Question: what biaxial strain in the (100) plane gives Sc5InN6 (C2/m) a density of 5.020 g/cm³, within 0.007 g/cm³? The runs below use PET-OMat-S as implemented in UPET 0.3.1. I can run calculations only at the following settings: -1, -0.5, 0, +0.5 and +1 %.

I start at 0 % and obtain 4.980 g/cm³.

So far the result is too low. Because stretching a crystal usually lowers its density, the next run used −1 %. It gives 5.054 g/cm³.

Drawing a straight line through the last two results puts the target near −0.54 %. At −0.5 %, the nearest setting, I obtain 5.017 g/cm³.

This meets the target within the tolerance, which ends the search after three runs.

The table below lists every run described above, in the order I made them.

| strain (%) | density (g/cm³) |
|---|---|
| 0 | 4.980 |
| −1 | 5.054 |
| −0.5 | 5.017 |